The band gap of KNbO3 (R3m) as a function of biaxial strain in the (11-20) plane

We ask at which biaxial strain in the (11-20) plane the band gap of KNbO3 (R3m) reaches 2.17 eV, within 0.01 eV, and answer with AM05 calculations in VASP 6.6.1. Runs are available at -2, -1, 0, +1 and +2 % and at no other setting.

A first calculation at 0 % gives 2.15 eV.

Too low so far. Lacking a direction from a single run, we calculate at -2 % and obtain 1.84 eV.

Since the result moves away from the target, we turn to the other side and run at +1 %, which gives 2.17 eV.

That meets the target of 2.17 eV within the tolerance, and the search stops after three runs.